**Screening crystals of space group R-3 that contain oxygen for a chosen band gap**

This section records a search among 13 crystals of space group R-3 that contain oxygen for one with a band gap of 3.417 eV, within 0.200 eV. Each candidate was calculated in turn with LDA in CP2K 2026.2. I had relaxed the crystal structures with PBEsol before these calculations.

I already had the mean atomic mass for each candidate, as given below.

```json
[
  {"candidate": "La2MnFeO6", "mean atomic mass (u)": 48},
  {"candidate": "La2InFeO6", "mean atomic mass (u)": 54},
  {"candidate": "CdSnO3", "mean atomic mass (u)": 56},
  {"candidate": "GaFeO3", "mean atomic mass (u)": 35},
  {"candidate": "MnSnO3", "mean atomic mass (u)": 44},
  {"candidate": "ZnCoO3", "mean atomic mass (u)": 34},
  {"candidate": "Y2ScAlO6", "mean atomic mass (u)": 35},
  {"candidate": "MgTiO3", "mean atomic mass (u)": 24},
  {"candidate": "MgSnO3", "mean atomic mass (u)": 38},
  {"candidate": "Ga2O3", "mean atomic mass (u)": 37},
  {"candidate": "MgGeO3", "mean atomic mass (u)": 29},
  {"candidate": "TiAlBi2O6", "mean atomic mass (u)": 59},
  {"candidate": "MgSiO3", "mean atomic mass (u)": 20}
]
```

I relied on a trend seen in earlier results for crystals of space group R-3 that contain oxygen: where the mean atomic mass is higher, the band gap mostly falls. I started with MnSnO3, which gives 0.000 eV. Too low, so I looked for a lower mean atomic mass and took MgTiO3 (24 u). The result is 3.541 eV. I therefore take this crystal as the answer to the search, after two runs in total.